## Setting the volume per atom of ReMoS4 (Pm): a search over strain along [100] under uniaxial stress

The question is which strain along [100] under uniaxial stress brings the volume per atom of ReMoS4 (Pm) to 17.569 Å³, within 0.008 Å³. Calculations with r2SCAN+D3(BJ) in GPAW 26.7.0 answer it. Runs are available only at -1, -0.5, 0, +0.5 and +1 %.

The search begins at -0.5 %, with a result of 17.614 Å³. The result so far is too high, and stretching a crystal usually gives it more volume. This points to -1 %, which gives 17.573 Å³. The target was 17.569 Å³. This result is within tolerance, and the search stops here.